**Finding a target electron affinity for LiBr (wurtzite) by varying the thickness of a film with (10-10) faces**

We want to find the thickness of a film with (10-10) faces at which LiBr (wurtzite) has an electron affinity of 1.45 eV, allowing 0.02 eV either way. Each run is a calculation with r2SCAN+rVV10 in VASP. Before these calculations, the crystal structures had been relaxed with a different method, PBEsol. Runs are available at 3.6, 7.2, 10.7 and 14.3 Å and at no other settings.

Starting at 7.2 Å, the calculation returns 1.71 eV.

That is too high. With one run we cannot yet tell which way to go, so we try 3.6 Å next and get 1.45 eV.

This lies within the tolerance, so we are done.